# What strain along [001] under uniaxial stress gives HfCo2 (cubic Laves) the wanted density

Question: at which strain along [001] under uniaxial stress does the density of HfCo2 (cubic Laves) reach 11.937 g/cm³, within 0.007 g/cm³? I answer it with PBE calculations in GPAW 26.7.0. My calculations are restricted to 0, +1, +2 and +3 %, so the answer has to come from those runs.

I start at 0 %, which gives 12.023 g/cm³. The last result is too high, and stretching a crystal usually lowers its density. I therefore chose +2 % as the next setting. Result: 11.933 g/cm³. That is within the tolerance. At +2 % the value is 11.933 g/cm³, reached after two runs.